Tuning the density of MnFeCo3Ni3 (R-3m) by biaxial strain in the (0001) plane

I wanted to find the biaxial strain in the (0001) plane at which MnFeCo3Ni3 (R-3m) had a density of 8.752 g/cm³, to within 0.010 g/cm³, and ran SevenNet-0 calculations in SevenNet to find it. I was limited to runs at -0.8, 0, +0.8 and +1.6 %, so no intermediate settings were tried.

I started at 0 %, which gave 8.671 g/cm³. Since stretching a crystal usually lowers its density and the current value was too low, the next run went to -0.8 %. That run gave 8.757 g/cm³.

That was within the tolerance of the target, so the search stopped there. Between the runs, an interpolation put the exact value of 8.752 g/cm³ at around -0.753 %.